### AlPd (P2_13): tuning the surface energy through the thickness of a film with (110) faces

The question is this. At which thickness of a film with (110) faces does the surface energy of AlPd (P2_13) reach 1.855 J/m², within 0.003 J/m²? Calculations with r2SCAN in VASP will answer it. Calculations are available only at the following settings: 3.4, 6.9, 10.3 and 13.7 Å.

At 6.9 Å, the starting point, the value is 1.826 J/m². The value is too low, but one run gives no direction. A further run at 13.7 Å is needed. It yields 1.854 J/m². The result is close enough to 1.855 J/m². The search is complete after two runs.